This experiment searches 8 crystals that contain gold for a net spin moment per atom of 1.12 μB, allowing 0.03 μB either way. Each candidate is calculated separately with PBE, using the unnamed code. For each candidate, the table lists the volume per atom obtained in earlier calculations.

\begin{tabular}{lrr}
\hline
candidate & structure & volume per atom (Å³) \\
\hline
MnCr2AuO4 & C2/m & 11.89 \\
Cr2AuRuO4 & C2/m & 11.71 \\
Fe3CoAuPd & Amm2 & 13.42 \\
Mn6GaAuC2 & P4/mmm & 11.90 \\
Mn6AlAuC2 & P4/mmm & 11.62 \\
FeAuSeO & P4/nmm & 16.93 \\
Co2Au3 & R-3m & 15.51 \\
FeNi4Au2 & R-3m & 13.43 \\
\hline
\end{tabular}

For crystals that contain gold, earlier results suggest that the volume per atom and the net spin moment per atom mostly move in opposite directions. Candidates with a larger volume per atom are therefore expected to have a smaller net spin moment per atom.

The first run is for Cr2AuRuO4 and gives 0.93 μB.

The value is too low. We move to a smaller volume per atom and take Mn6AlAuC2 (11.62 Å³), which gives 1.13 μB.

This value satisfies the tolerance, and the search among the crystals stops with this one.